Biaxial strain in the (001) plane as a control on the in-plane stress of Fe2Ni4PdPt (Pmmm)

The task was to find the biaxial strain in the (001) plane that brought the in-plane stress of Fe2Ni4PdPt (Pmmm) to 2.513 GPa, within 0.600 GPa. Calculations were done with PBEsol in VASP 6.6.1. The search was limited to the settings for which runs were possible, namely -2, -1, +1 and +2 %.

We started at -1 %, which gave -3.071 GPa.
The result so far was too low. It is known that more stretching needs more tensile stress, so +1 % was chosen next and gave 2.727 GPa.
This met the target of 2.513 GPa within the tolerance after two runs in total.